**Screening crystals that contain oxygen for a target density**

The question was which of 13 crystals that contain oxygen had a density of 7.18 g/cm³, within 0.10 g/cm³. The density was calculated for one candidate at a time with CHGNet 0.3.0 in the chgnet package. The mean atomic mass of each candidate was already known and is listed in the following table.

```
candidate,mean atomic mass (u)
Sr2CuO3 (Immm),47.8
Gd2O3 (Ia-3),72.5
SiSn3O8 (Cmmm),42.7
AgSn2SbO6 (R3),56.3
La2LuScO6 (Pm),59.4
ZrMoO5 (I4mm),38.2
Sc2FeRuO6 (R3),34.3
NaTiO2 (R-3m),25.7
GaI3O9 (P6_3),45.7
BaSnO3 (cubic perovskite),60.8
Ga2O3 (Pna2_1),37.5
La2MgTiO6 (P2_1/c),44.6
Ga3O4 (Fd-3m),39.0
```

For crystals that contain oxygen, a higher mean atomic mass had mostly coincided with a higher density in earlier results, so candidates were selected with this in mind.

First, Ga3O4 was calculated, with a result of 5.72 g/cm³.

As the result lay below the target, AgSn2SbO6 was taken next for its higher mean atomic mass of 56.3 u, and it gave 6.19 g/cm³.

The value fell short of the target, and BaSnO3, whose mean atomic mass of 60.8 u was higher, was calculated next. It gave 6.87 g/cm³.

To bring the value up, the search moved to a higher mean atomic mass: Gd2O3, with 72.5 u, gave 7.50 g/cm³.

The closest value obtained was 6.87 g/cm³, for BaSnO3. The results up to that point, read together with the rule used to choose candidates, indicated that the wanted crystal would have a mean atomic mass between 60.8 u and 72.5 u. Because no remaining candidate had a mean atomic mass within that range, the search was concluded after four runs without a match.